**A search over strain along [11-20] under uniaxial stress for the wanted volume per atom of ReMoSn2S8 (P3m1)**

Take ReMoSn2S8 (P3m1). We change its strain along [11-20] under uniaxial stress until the volume per atom is 19.778 Å³, within 0.020 Å³. The calculations are PBE+D3(BJ), done in VASP 6.6.1. There are runs at -2.4, -1.2, 0, +1.2 and +2.4 %. Those are the only settings we can use.

Start with -1.2 %. The value comes out at 19.472 Å³.
Right now we are too low. From physics, stretching a crystal usually gives it more volume. So the next run should use +1.2 %. That run gives 19.674 Å³.
Use the last two points for a linear estimate. That gives about +2.4 %. The available setting nearest to it is +2.4 %, with 19.785 Å³.
This is close enough to 19.778 Å³. We are done, after three runs.